Using MACE 0.3.16 at the MACE-MPA-0 level, we search for the pressure at which the mean nearest-neighbour distance of SnTe (rock salt) equals 3.07 Å within 0.01 Å. The available runs are restricted to settings of 0, 1.5, 3 and 6 GPa.

We begin at 0 GPa, which gives 3.20 Å. The value obtained so far is too high. Since pressure usually brings the atoms closer together, the next run used 3 GPa, which gave 3.12 Å. A linear estimate based on the last two runs places the target near 4.9 GPa. The closest available setting is 6 GPa, which yields 3.07 Å. The result agrees with the target of 3.07 Å within the tolerance, which concludes the search.